Our goal: tune the share of Hg replaced by Zn until the volume per atom of HgS (zinc blende) comes to 22.30 Å³, to within 0.30 Å³. Each run is a PBEsol calculation done in VASP 6.6.1. The list of possible settings is short: 0, 25, 50, 75 and 100 %. Nothing outside that list can be run.

Starting at 25 %, we get 23.78 Å³. That is too high, and from one run we can't tell which way to go. So we try 0 % as well, which gives 25.53 Å³. If we draw a straight line through the last two points, it hits the target near 46 %. So we run at 50 %, the closest available setting, and get 22.15 Å³. That falls within the tolerance, so we are done.

For reference, the table collects all of those runs in sequence.

| share replaced (%) | volume per atom (Å³) |
|---|---|
| 25 | 23.78 |
| 0 | 25.53 |
| 50 | 22.15 |